The aim is to find the pressure at which Ga3AlAs4 (Amm2) has a lattice parameter b of 7.977 Å to within 0.010 Å. Each run is a PBE calculation in VASP. Only 0, 2, 4, 6 and 8 GPa can be used as settings for the runs.

Starting from 0 GPa gives 8.125 Å. The search moves to 4 GPa, because the value is too high and pressure usually shortens the lattice parameters. The result there is 7.975 Å. That matches the target of 7.977 Å within the tolerance, and the search stops here. The interpolated setting for exactly 7.977 Å is about 3.95 GPa.